This example asks at which biaxial strain in the (001) plane the in-plane stress of Mn2Fe3Ni5 (P2/m) equals -3.84 GPa, to within 0.70 GPa. We answer it by calculations in MACE 0.3.16 with MACE-MPA-0. Calculations are available only at the following settings: -3, -1.5, +1.5 and +3 %.

A first run at +3 % yields 5.92 GPa.

The value so far is too high. Since more stretching needs more tensile stress, the next setting should lie on the side this indicates, so we try +1.5 %. It gives 3.51 GPa.

From a straight line through the two most recent results, the target lies at about -3.1 %. So the next run is at -3 %, the nearest available setting. It gives -8.96 GPa.

Taking the last two runs and joining them with a straight line, we expect the target at roughly -1.2 %. The closest available setting, -1.5 %, gives -4.20 GPa.

The result lies within the tolerance, so no further runs are needed.